Calculations with PET-MAD-S 1.6 (UPET 0.3.1) were used to establish which pressure brings the density of CuPt3 (Pmmm) to 19.327 g/cm³, with a tolerance of 0.040 g/cm³. Only the settings 0, 2.5, 5, 7.5 and 10 GPa were accessible in the calculations.

Starting at 0 GPa, the calculation yields 18.541 g/cm³. So far the result is too low, and pressure raises the density. The search therefore moves to 2.5 GPa, where the value is 18.758 g/cm³. A linear estimate from the last two points puts the target near 9.1 GPa, so the next run is at 10 GPa, the closest available setting. It yields 19.348 g/cm³. That is close enough to 19.327 g/cm³, and the search concludes after three runs.